Which of 11 films that contain oxygen has a maximum atomic spin moment of 0.662 μB, within 0.100 μB? To answer this, candidates are calculated one after another using PBE in CP2K 2026.2. Earlier calculations give the following values of density of states near the Fermi level for the candidates.

```json
[
  {"candidate": "VWO4(010)", "crystal structure": "Cmmm", "film": "6.9 Å", "DOS within 0.2 eV of the Fermi level (states/eV per atom)": 0.490},
  {"candidate": "V2SeO3(100)", "crystal structure": "–", "film": "9 Å, Se at the surface", "DOS within 0.2 eV of the Fermi level (states/eV per atom)": 0.439},
  {"candidate": "TiRuO4(010)", "crystal structure": "Cmmm", "film": "6.7 Å", "DOS within 0.2 eV of the Fermi level (states/eV per atom)": 0.500},
  {"candidate": "ZnNiO2(001)", "crystal structure": "–", "film": "8 Å, Zn at the surface", "DOS within 0.2 eV of the Fermi level (states/eV per atom)": 0.067},
  {"candidate": "NbMnO4(100)", "crystal structure": "I-4m2", "film": "5.9 Å", "DOS within 0.2 eV of the Fermi level (states/eV per atom)": 0.141},
  {"candidate": "MnO(110)", "crystal structure": "rock salt", "film": "6.3 Å", "DOS within 0.2 eV of the Fermi level (states/eV per atom)": 0.410},
  {"candidate": "SrMnPbO4(001)", "crystal structure": "–", "film": "12 Å, Pb at the surface", "DOS within 0.2 eV of the Fermi level (states/eV per atom)": 0.122},
  {"candidate": "PtRuO4(100)", "crystal structure": "Cmmm", "film": "6.4 Å", "DOS within 0.2 eV of the Fermi level (states/eV per atom)": 0.601},
  {"candidate": "Cr5S4O6(001)", "crystal structure": "–", "film": "7 Å, S at the surface", "DOS within 0.2 eV of the Fermi level (states/eV per atom)": 0.334},
  {"candidate": "MnZn3O4(10-10)", "crystal structure": "–", "film": "11 Å, Mn at the surface", "DOS within 0.2 eV of the Fermi level (states/eV per atom)": 0.056},
  {"candidate": "SrCdFeO4(001)", "crystal structure": "–", "film": "12 Å, Cd at the surface", "DOS within 0.2 eV of the Fermi level (states/eV per atom)": 0.207}
]
```

Among films that contain oxygen, a higher density of states near the Fermi level has mostly gone with a smaller maximum atomic spin moment in earlier results. This trend is used to choose which candidate to try.

First to be calculated is V2SeO3(100), with a maximum atomic spin moment of 1.668 μB.

With the value above the target, a candidate with a higher density of states near the Fermi level is needed, and PtRuO4(100) (0.601 states/eV per atom) gives 0.635 μB.

The result is within tolerance of the target, which identifies this as the crystal sought.